Screening crystals of space group R-3 that contain oxygen by density

The search covers 10 crystals of space group R-3 that contain oxygen and looks for a density of 5.13 g/cm³ ± 0.09 g/cm³. Each candidate gets its own r2SCAN calculation in VASP 6.6.1.

The following list shows the mean atomic mass, known for all candidates.

```
candidate  mean atomic mass (u)
RbAlC2O6                   23.2
WSe3O12                    38.3
LiLa2FeO6                  43.7
CaSnB2O6                   27.6
MnSnO3                     44.3
TiMnO3                     30.2
TiZnO3                     32.2
YScO3                      36.4
CdSiO3                     37.7
MnZnC2O6                   24.0
```

Among crystals of space group R-3 that contain oxygen, earlier results show that a higher mean atomic mass mostly goes with a higher density. This guides the choice. We start with CaSnB2O6. Its density comes out as 4.15 g/cm³. The result falls short of the target. We move to a higher mean atomic mass and pick TiZnO3 (32.2 u), which gives 5.17 g/cm³. That is within the tolerance, so this crystal is the one sought. The search stops here.